Among 14 crystals of space group P3, we want one with a band gap of 2.139 eV, accepting a deviation of up to 0.200 eV. The candidates are run one by one with PBE in VASP.

Earlier calculations already give the mean nearest-neighbour distance for every candidate. These values are collected here.

```
candidate   mean nearest-neighbour distance (Å)
Si3SnO8                                    1.65
ZrTiSi2O8                                  1.72
LiMoP2O8                                   1.59
Si2GeSnTe8                                 2.58
ZrSi2GeO8                                  1.67
Si2SnCO8                                   1.55
LiAgI2O6                                   1.92
HfSi2GeO8                                  1.66
HfSi2SnO8                                  1.75
Si2GeSnS8                                  2.17
K3SO2                                      2.18
K3S2O                                      2.29
TiWCN                                      2.04
Si2GeSnSe8                                 2.33
```

Earlier results for crystals of space group P3 show that those with a larger mean nearest-neighbour distance mostly have a smaller band gap. We use this to guide the choice of candidates.

1. A first run for Si2GeSnTe8 yields 0.000 eV.
2. The target lies higher, so we went to a crystal with a smaller mean nearest-neighbour distance: K3SO2, at 2.18 Å, which gives 1.712 eV.
3. From a linear estimate through the last two points, the target corresponds to a mean nearest-neighbour distance near 2.08 Å. The closest candidate left is TiWCN, at 2.04 Å, which yields 0.000 eV.
4. This is a step away from the target. TiWCN does not follow the rule of thumb, so the mean nearest-neighbour distance cannot be the whole story. Since the value is too low, we picked Si3SnO8, which has a smaller mean nearest-neighbour distance of 1.65 Å. The result is 3.308 eV.
5. A linear estimate from the two most recent results gives a mean nearest-neighbour distance of about 1.79 Å. The nearest remaining crystal is HfSi2SnO8, with 1.75 Å, and it gives 3.345 eV.
6. Here the rule of thumb fails. HfSi2SnO8 moves away from the target, so more than the mean nearest-neighbour distance matters. Since the value is too high, we picked LiAgI2O6, which has a larger mean nearest-neighbour distance of 1.92 Å. The result is 2.112 eV.

With this value inside the tolerance, the search is complete and this crystal is the answer.